The question here is at which strain along [1-100] under uniaxial stress the maximum zone-centre phonon frequency without LO shift of MoN (NiAs type) comes within 1.00 cm⁻¹ of 618.22 cm⁻¹. I answered it with PBE calculations in the unnamed plane-wave code. Only the settings -4.5, -3, -1.5 and 0 % are open to calculation here.

At −4.5 %, the first run gives 624.41 cm⁻¹. My first run used a setting at one end of the range, and its value came out too high. That leaves only the settings on one side, so I ran −1.5 % next. It gives 612.38 cm⁻¹.

The linear estimate from the last two runs is about −3.0 %. I used −3 %, the nearest setting available, and it gives 618.80 cm⁻¹. That result lies close enough to the target of 618.22 cm⁻¹, and the search stops after three runs.